Here we search among crystals. There are 11 crystals that contain molybdenum to choose from. We want a mean nearest-neighbour distance of 2.6784 Å (within 0.0300 Å). Each calculation uses SIESTA with AM05 and covers one candidate. The table below lists the mean atomic mass of each candidate. These values are already known.

```
candidate         mean atomic mass (u)
Li2TiMoO6 (R3)                      25
WMoN2 (P6_3/mmc)                    77
W2MoO9 (P-3m1)                      51
CoMo (CsCl type)                    77
Pt4RuMoSi6 (Pm)                     95
AlMoN2 (P3m1)                       38
NbMoSiC (Pmn2_1)                    57
CsLiMoO4 (F-43m)                    43
AlMo3 (Fm-3m)                       79
TaMo3 (P2/m)                       117
Ta5Mo3 (R32)                       149
```

We can use a trend seen in crystals that contain molybdenum. Those with a higher mean atomic mass mostly have a larger mean nearest-neighbour distance.

We begin with TaMo3. Its calculated mean nearest-neighbour distance is 2.7267 Å.

Too high, so the next pick has a lower mean atomic mass. That is AlMo3, at 79 u, and it comes out at 2.6947 Å.

This crystal meets the target, 2.6784 Å, and we stop after two runs.